This search sought the biaxial strain in the (0001) plane giving ZrMnO3 (R3c) a volume per atom of 12.833 Å³, within 0.020 Å³. All runs used MACE-MPA-0 with MACE. Runs were possible only at -3, -2, -1 and 0 %.

The search started at -1 %, which gave 12.935 Å³. The last value came out too high. As stretching a crystal usually gives it more volume, the appropriate side was clear, and -3 % produced 12.704 Å³.

From a straight line through the last two points, the target lay at about -1.9 %. A run at the nearest available setting, -2 %, returned 12.820 Å³. That met the target of 12.833 Å³ within the tolerance, which closed the search.